This section searches 9 crystals of three elements for one with a minimum direct gap of 1.94 eV, within 0.05 eV, calculating one candidate at a time with PBE+D3(BJ) in ABINIT. Listed below is the formation energy for each candidate, as found in earlier calculations.

```
candidate	structure	formation energy (eV/atom)
Al4PN3	P-6m2	-0.091
MgSnO2	P4mm	-1.753
MgB2Br8	P-3m1	-0.756
InAgI4	P2/m	-0.682
Al3Ga5Te8	P3m1	-0.304
SiGeN2	P3m1	-0.530
GaInS2	P-6m2	-0.635
ZnSnO2	P4mm	-1.111
ZnPbI4	P3m1	-0.832
```

For crystals of three elements, earlier results point to a trend: a higher formation energy mostly comes with a smaller minimum direct gap. The choice of candidates follows it.

Starting with InAgI4, the calculation gives 0.84 eV. For MgSnO2, chosen for its lower formation energy of −1.753 eV/atom after a result that was too low, the calculation gives 1.94 eV. That is close enough to 1.94 eV, so the search stops after two runs.